Aim: find the strain along [11-20] under uniaxial stress at which CaPt3PbO8 (R3m) has a minimum direct gap of 0.67 eV, within 0.01 eV, using LDA in VASP. Calculations can be done at -1.5, 0, +1.5 and +3 % and at no other settings.

A first run at 0 % yields 0.64 eV.

This is below the target. With a single run the direction is unclear, so +1.5 % is tried next: 0.57 eV.

Since the last step led away from the target, -1.5 % on the other side is tried next and gives 0.67 eV.

This meets the target of 0.67 eV within tolerance, and no further runs are needed.